We sought to identify which of 11 crystals of space group Pmmm that contain oxygen has a shear modulus of 94.36 GPa, to within 2.00 GPa, by calculating the shear modulus of one candidate at a time with MACE-MPA-0 in MACE 0.3.16. Prior calculations have established the mean nearest-neighbour distance of all the candidates, and we summarise them as follows.

<table>
<tr><th>candidate</th><th>mean nearest-neighbour distance (Å)</th></tr>
<tr><td>Nb3WO8</td><td>2.0388</td></tr>
<tr><td>Zr3NbO8</td><td>2.2025</td></tr>
<tr><td>Ti3TaO8</td><td>1.9937</td></tr>
<tr><td>SiGeSn6O16</td><td>1.9524</td></tr>
<tr><td>Na3InO2</td><td>2.2748</td></tr>
<tr><td>GeSnO4</td><td>1.9748</td></tr>
<tr><td>TiIrO4</td><td>1.9848</td></tr>
<tr><td>ZrHfGe2O8</td><td>1.9847</td></tr>
<tr><td>BaSrCuO3</td><td>2.2013</td></tr>
<tr><td>HfSiSn2O8</td><td>1.9759</td></tr>
<tr><td>Hf4Ti2SiGeO16</td><td>1.9295</td></tr>
</table>

The selection relied on a trend seen in earlier results for crystals of space group Pmmm that contain oxygen, in which a larger mean nearest-neighbour distance usually accompanies a lower shear modulus. The first candidate, BaSrCuO3, gave a shear modulus of 45.95 GPa. The result lies below the target. The next candidate, GeSnO4, has a smaller mean nearest-neighbour distance (1.9748 Å) and gave 98.16 GPa. Joining the last two results by a straight line gives a mean nearest-neighbour distance of approximately 1.9913 Å for the target. The candidate nearest to this, Ti3TaO8 (1.9937 Å), returned 89.32 GPa. With the result below the target, the search moved to ZrHfGe2O8, whose mean nearest-neighbour distance is smaller at 1.9847 Å, and obtained 93.31 GPa. As the value lies within the tolerance, this is the crystal sought, found after four runs.